The question is which of 8 crystals of space group I4/mmm that contain ruthenium has a basal-plane product of resistivity and mean free path of 7.6 ×10⁻¹⁶ Ω m², within 0.6 ×10⁻¹⁶ Ω m². I calculate the basal-plane product of resistivity and mean free path for one candidate at a time with PBEsol in GPAW 26.7.0.

The table below lists the volume per atom of each candidate, taken from earlier calculations.

```
candidate  volume per atom (Å³)
BaRu2As2                   20.8
CuRuW2                     14.1
BaRu2P2                    19.4
LaRu2P2                    17.1
Ru2W                       14.6
Nb2CuRu                    14.9
LaRu2Si2                   17.4
Ta2CuRu                    15.0
```

In earlier results for crystals of space group I4/mmm that contain ruthenium, the ones with a larger volume per atom have mostly shown a larger basal-plane product of resistivity and mean free path. This guides which candidate I try next.

The first candidate is BaRu2P2, which gives 20.8 ×10⁻¹⁶ Ω m². Since the result exceeds the target, I choose Ta2CuRu, with a smaller volume per atom of 15.0 Å³. It yields 8.1 ×10⁻¹⁶ Ω m². This crystal is the one I was looking for, so the search ends here.